**Tuning the band gap of AlAgTe2 (I-42d) by pressure**

The aim of this series is to determine at which pressure the band gap of AlAgTe2 (I-42d) reaches 2.11 eV, within 0.02 eV. Calculations with LMBJ in VASP 6.6.1 are used to answer this. Before the present calculations, HSE06 had been used to relax the crystal structures. Runs are possible at 0, 1.5, 3 and 4.5 GPa and at no other settings.

The initial run was made at 0 GPa and produced 1.99 eV. The starting setting was the most extreme one available. Its value fell short of the target. Settings on the far side do not exist, so the search moved the other way. With 1.5 GPa, the value is 2.11 eV. This value agrees with the target of 2.11 eV within the tolerance, and the search ends here.